### A target effective electron mass among crystals that contain cadmium

Among 9 crystals that contain cadmium, I looked for one with an effective electron mass of 0.08 mₑ, give or take 0.01 mₑ. Each candidate was calculated separately with LDA in GPAW 26.7.0. The structures themselves come from an earlier relaxation with r2SCAN, not with the method used here.

From earlier calculations we already know the band gap of every candidate:

| candidate | structure | band gap (eV) |
|---|---|---|
| Al2GaCd3As3Se3 | Cm | 0.589 |
| ZnCd9Hg2S12 | Cm | 0.627 |
| Ga2CdS4 | Ama2 | 0.823 |
| Cd3HgS4 | Cm | 0.429 |
| CdSi2SnO6 | C2/c | 2.885 |
| GaInCdS4 | Ama2 | 1.024 |
| ZnCd3S4 | Pm | 0.978 |
| Y2CdS4 | spinel | 0.901 |
| Mg2Cd4Se3S3 | P3m1 | 0.802 |

The earlier results for crystals that contain cadmium point to a trend: a larger band gap mostly goes along with a larger effective electron mass. That's what guides the choice here. Starting with GaInCdS4, the calculated effective electron mass is 0.19 mₑ. That's too high, so next is a crystal with a smaller band gap: Y2CdS4, at 0.901 eV. It gives 0.21 mₑ. Y2CdS4 went in the opposite direction to what the band gap suggested, so the band gap is only a rough guide. Since the result is above the target, I picked a crystal with a smaller band gap, ZnCd9Hg2S12 with 0.627 eV, and got 0.08 mₑ. ZnCd9Hg2S12 comes out at 0.08 mₑ, which is close enough to 0.08 mₑ. The search took three runs.